The task is to find the biaxial strain in the (0001) plane that brings the band gap of Si3Ge3N8 (P-6) to 3.0 eV within 0.1 eV. I use PBEsol in VASP 6.6.1 for each run. Only the following settings can be computed: -2, -1, 0, +1 and +2 %.

My first calculation is at 0 %, and the result is 3.2 eV. This is too high, and one run does not tell me which way to go, so I try -1 %. It gives 3.3 eV. A linear estimate from the last two runs puts the target at about +2.0 %. I use the nearest setting, +2 %, and obtain 2.7 eV. I choose +1 %, which lies between 0 % and +2 %, because the target lies between their results. This gives 3.0 eV. I am now within the tolerance of the target and stop after four runs.